This search targets a mean nearest-neighbour distance of 2.1924 Å, within 0.0020 Å, for ScAlIn2N4 (P2/m). The variable is the biaxial strain in the (001) plane, and PBE calculations in the unnamed plane-wave code supply each value. Only the settings -2, -1, 0, +1 and +2 % enter the calculations, so the answer must come from among them.

A first run at 0 % returns 2.2051 Å. The value so far is too high. Since stretching a crystal usually moves its atoms apart, the search moves to -1 %, which gives 2.1931 Å. The value now falls within the tolerance, which ends the search after two runs.